Which of these 11 crystals that contain manganese comes to a minimum optical phonon frequency of 37.3 cm⁻¹, within 3.0 cm⁻¹? Each is calculated in turn with SevenNet-l3i5 using SevenNet 0.13.0. For each candidate, the volume per atom is already known from previous calculations:

| candidate | structure | volume per atom (Å³) |
|---|---|---|
| Mn3GaCo3Sn | P4mm | 12.490 |
| MnPd9Pt2 | P-3m1 | 15.284 |
| V3Mn3Sn2 | Amm2 | 14.562 |
| LiDy4MnCd2 | R-3m | 25.508 |
| MnCdS2 | Pmn2_1 | 24.147 |
| TiMnN2 | P6_3/mmc | 8.932 |
| Mn3Ni3BiP2 | P-6 | 13.436 |
| MnGa2O4 | spinel | 11.291 |
| MnCrAs2 | P-3m1 | 16.328 |
| MnFe3CoPd3 | Pmm2 | 13.534 |
| MnCoNi6 | P4/mmm | 11.066 |

Earlier results for crystals that contain manganese show that those with a larger volume per atom mostly have a lower minimum optical phonon frequency. This guides the choice among the candidates.

The calculation for TiMnN2, the first candidate, gives 82.2 cm⁻¹. Too high. The next candidate should have a larger volume per atom, so we take MnCrAs2 (16.328 Å³). Its result is 118.0 cm⁻¹. The result for MnCrAs2 moved away from the target, against the rule of thumb. So the volume per atom is not all that counts, and the search continues. To lower the result, we choose LiDy4MnCd2, whose volume per atom of 25.508 Å³ is larger. The calculation gives 38.8 cm⁻¹. This result lies within the tolerance, which identifies the crystal being searched for.